**Identification of a crystal with a specified volume per atom among crystals that contain antimony**

This record covers a search among 10 crystals that contain antimony for a volume per atom of 30.152 Å³ within 0.600 Å³. The volume per atom of each candidate was calculated individually, using revPBE in VASP 6.6.1.

The mean atomic mass of each candidate was already known and is listed below.

<table>
<tr><th>candidate</th><th>structure</th><th>mean atomic mass (u)</th></tr>
<tr><td>TaSbO5</td><td>Amm2</td><td>54.7</td></tr>
<tr><td>AlGaSbAs</td><td>P3m1</td><td>73.3</td></tr>
<tr><td>BaNbSbO6</td><td>P312</td><td>49.8</td></tr>
<tr><td>Al2SbP</td><td>R3m</td><td>51.7</td></tr>
<tr><td>SnPbBiSb</td><td>R3m</td><td>164.2</td></tr>
<tr><td>Sr4Sn2BiSbP4</td><td>I4mm</td><td>86.9</td></tr>
<tr><td>BaSb2O6</td><td>P-31m</td><td>53.0</td></tr>
<tr><td>Sr3LiSbO6</td><td>R-3c</td><td>44.3</td></tr>
<tr><td>Al2SbAs</td><td>P-4m2</td><td>62.7</td></tr>
<tr><td>Ni3Sb</td><td>Fm-3m</td><td>74.5</td></tr>
</table>

Previous results for crystals that contain antimony had shown that a higher mean atomic mass was mostly accompanied by a larger volume per atom, and the next pick was based on this.

Run one was done for SnPbBiSb and gave 35.841 Å³. The value was above the target. Sr4Sn2BiSbP4 followed, with a lower mean atomic mass of 86.9 u, and yielded 30.380 Å³. The requirement was met, and no further crystals were examined.